The aim is to find the share of Al replaced by Ga at which LiAlO2 (P3m1) has a lattice parameter a of 3.1475 Å, within 0.0050 Å. Each run is a PBE+D4 calculation in CP2K. A run can be set up at 0, 33.3, 66.7 and 100 %, but not at any other setting.

The first setting is 0 %, and it gives 3.0503 Å.

The first run used a setting at one end of the range, and its result was too low. Only settings on one side of it remain. The next run uses 33.3 % and gives 3.0795 Å.

That step went the right way, though not far enough. A run at 100 %, further in the same direction, gives 3.1498 Å.

This is within the tolerance, and the search ends after three runs.

Interpolated between the runs, 3.1475 Å itself lies at about 97.8 %.